Searching crystals of three elements for a target estimated Vickers hardness

We search 10 crystals of three elements for an estimated Vickers hardness of 16.5 GPa, within 0.3 GPa, calculating one candidate at a time with PET-OMAD-S in UPET.

Earlier calculations already give the bulk modulus of each candidate, so we list them here.

<table>
<tr><th>candidate</th><th>structure</th><th>bulk modulus (GPa)</th></tr>
<tr><td>InBP2</td><td>P-4m2</td><td>100</td></tr>
<tr><td>Si2BP</td><td>I-42d</td><td>118</td></tr>
<tr><td>InBAs2</td><td>R3m</td><td>69</td></tr>
<tr><td>In5Sb3As2</td><td>Imm2</td><td>46</td></tr>
<tr><td>Si9Ge2Sn</td><td>Cm</td><td>78</td></tr>
<tr><td>Si4Ge5Sn</td><td>Cm</td><td>70</td></tr>
<tr><td>SiSnC2</td><td>P3m1</td><td>163</td></tr>
<tr><td>Al4SbP3</td><td>P-43m</td><td>72</td></tr>
<tr><td>Ga7Sb4As3</td><td>Cm</td><td>53</td></tr>
<tr><td>Al4As3P</td><td>R3m</td><td>71</td></tr>
</table>

If we look at earlier results for crystals of three elements, a higher bulk modulus mostly comes with a higher estimated Vickers hardness. We choose the next candidate with that in mind.

The first candidate is Si2BP, which gives 12.7 GPa. Too low. We move to a higher bulk modulus and take SiSnC2, whose bulk modulus is 163 GPa. It gives 16.3 GPa. Here we find it: this is the crystal we are after.